Matching the linear thermal expansion coefficient at 300 K to a target across crystals that contain fluorine

The goal is a linear thermal expansion coefficient at 300 K of 18 ×10⁻⁶/K, to within 1 ×10⁻⁶/K, among 10 crystals that contain fluorine. Candidates are calculated one after another with PBEsol in VASP.

Earlier calculations give the following shear moduli for the candidates.

```
candidate	structure	shear modulus (GPa)
RbKF2	P4/mmm	16
Cs2HF	P4/mmm	9
BaClF	P4/nmm	21
IrF3	R-3c	29
SrPb3F8	Pm-3m	26
CsCdF3	cubic perovskite	27
KMgF3	cubic perovskite	48
Cd3PbF8	Pm-3m	27
SrPbF4	P4/mmm	29
CaPb3F8	Pm-3m	27
```

Earlier results for crystals that contain fluorine show that those with a higher shear modulus mostly have a smaller linear thermal expansion coefficient at 300 K. This guides the choice of candidates.

We start with SrPbF4 and obtain 21 ×10⁻⁶/K. The result is above the target. We move to a higher shear modulus and take KMgF3 (48 GPa), which gives 18 ×10⁻⁶/K. That is the crystal sought. Search complete after two runs.